Calculations with LDA in SIESTA 5.4.2 determine the number of layers at which MoS2 (P6_3/mmc) has an electron affinity of 4.33 eV, to within 0.02 eV. The available settings are limited to 1, 2, 3 and 5 layers.

The first run, at 5 layers, gives 4.66 eV. Run one sat at the edge of the available settings and came out too high. With one side left to search, 2 layers is next. Result: 4.50 eV. The value moved toward the target without reaching it, so the next run goes further, to 1 layer. It gives 4.34 eV. The target is 4.33 eV, and this result is within tolerance. The search ends after three runs.